### A wanted mean nearest-neighbour distance among crystals of space group Cmm2 that contain oxygen: work so far

I have 12 crystals of space group Cmm2 that contain oxygen to choose from, and I want one with a mean nearest-neighbour distance of 1.9478 Å within 0.0050 Å. I compute the mean nearest-neighbour distance for one candidate at a time, with rigid-ion Morse in LAMMPS 22 Jul 2025. The candidates are listed below with their known values of mean atomic mass.

| candidate | mean atomic mass (u) |
|---|---|
| Zr2SiGeO8 | 34.3 |
| Si2GeSnO8 | 31.3 |
| Ti2Sn3O10 | 40.8 |
| Zr2TiSiO8 | 32.2 |
| TiGe2SnO8 | 36.7 |
| Zr2GeSnO8 | 41.8 |
| ZrSi2GeO8 | 29.0 |
| SiGe2SnO8 | 35.0 |
| ZrSiGe2O8 | 32.7 |
| TiSiSn2O8 | 36.8 |
| Zr2SiSnO8 | 38.1 |
| SiGeSn2O8 | 38.8 |

For crystals of space group Cmm2 that contain oxygen, the mean nearest-neighbour distance is mostly larger where the mean atomic mass is higher, according to earlier results. This guided my choice.

I started with Ti2Sn3O10. Its mean nearest-neighbour distance comes out as 1.9870 Å.

The value is above the target. I therefore chose Zr2SiSnO8, with its lower mean atomic mass of 38.1 u, and got 1.9476 Å.

This is the crystal I was looking for, so the search ends after two runs.